This section determines the pressure that brings the lattice parameter a of Ti3VN4 (Pm-3m) to 4.2000 Å within 0.0020 Å. The calculations use r2SCAN in VASP. Our calculations admit no settings other than 0, 2.5, 5 and 10 GPa.

At 0 GPa, the starting point, the calculation yields 4.2248 Å. The value so far is too high. Since pressure usually shortens the lattice parameters, the next run moves to 5 GPa, which gives 4.2006 Å. The value falls within the tolerance, which concludes the search.